Search over pressure for a wanted maximum zone-centre phonon frequency without LO shift of Bi2Se3 (R-3m)

It was to be found at which pressure the maximum zone-centre phonon frequency without LO shift of Bi2Se3 (R-3m) comes to 197.7 cm⁻¹, within 1.0 cm⁻¹. For this, calculations were run with MACE-MPA-0+D3(BJ) in MACE. Runs can only be carried out at the following settings: 0, 1.5, 3 and 6 GPa.

At 0 GPa, the first run gave 188.6 cm⁻¹.
Since the first run already used an extreme setting and its value came out too low, the search could only continue in one direction. The next run was made at 3 GPa, which gave 204.4 cm⁻¹.
The last two runs, joined by a straight line, reach the target at about 1.7 GPa. The run at 1.5 GPa, the nearest available setting, gave 197.5 cm⁻¹.
With this result the target of 197.7 cm⁻¹ is reached within the tolerance, and the search was ended after three runs.